The target is a surface energy of 2.187 J/m², within 0.100 J/m². The candidates are 16 films that contain tungsten. One candidate at a time is calculated with PBEsol in VASP. Earlier calculations provide the mean nearest-neighbour distance for all candidates. The table gives them.

```
candidate	crystal structure	film	mean nearest-neighbour distance (Å)
WSiC2(11-20)	P3m1	6.2 Å	1.8812
TaVWSi6(110)	I4mm	6.8 Å	2.5391
VWCN(11-20)	R3m	9.0 Å	1.9836
TiRu2W(110)	P4/mmm	10.4 Å	2.5815
TaWSi(010)	Ima2	6.0 Å	2.4970
WP(110)	I4_1md	6.8 Å	2.3544
RhWS2O2(010)	Cmmm	8.0 Å	2.1023
Ti2TaWN2(110)	P4mm	4.3 Å	2.0013
ZnWO4(010)	P2/c	11.4 Å	1.8684
AgW4(110)	I4/mmm	4.6 Å	2.5204
WN(11-20)	WC type	14.2 Å	2.1453
AgW3(010)	Immm	8.8 Å	2.6497
RuWP2(010)	Pmn2_1	11.6 Å	2.4043
TaWC(11-20)	P3m1	7.7 Å	2.0912
WMo(100)	Cmmm	7.8 Å	2.6422
W3Mo2(010)	Fmmm	6.7 Å	2.6659
```

The choice of candidate follows a rule for films that contain tungsten. In earlier results, a larger mean nearest-neighbour distance mostly came with a higher surface energy. First, TaVWSi6(110) is calculated. It gives 2.416 J/m². The target is lower. Hence TaWSi(010) is tried, whose mean nearest-neighbour distance is smaller at 2.4970 Å. Its value is 3.294 J/m². The step to TaWSi(010) went the wrong way. The rule of thumb does not always hold. The mean nearest-neighbour distance is one factor among others. Being above the target, this result points to a smaller mean nearest-neighbour distance. WN(11-20), with 2.1453 Å, was therefore calculated next and gives 2.068 J/m². The result falls short. Next comes WP(110), with a larger mean nearest-neighbour distance of 2.3544 Å. The calculation gives 2.128 J/m². With this result the search is complete after four runs. This crystal is the answer.